Calculations with WC in SIESTA determine the strain along [010] under uniaxial stress at which ScGaB2N4 (Amm2) has a minimum direct gap of 1.920 eV, to within 0.005 eV. Geometry relaxation was done separately, with PBEsol. The available settings are limited to -0.5, 0, +0.5 and +1 %.

First run, at 0 %: 1.979 eV. The result exceeds the target, but one point does not fix the direction. Second run at -0.5 %: 2.008 eV.

The last two runs, joined by a straight line, put the target near +1.02 %. The run at +1 %, the closest setting available, gives 1.917 eV. The target is 1.920 eV, and this result is within tolerance. The search ends after three runs.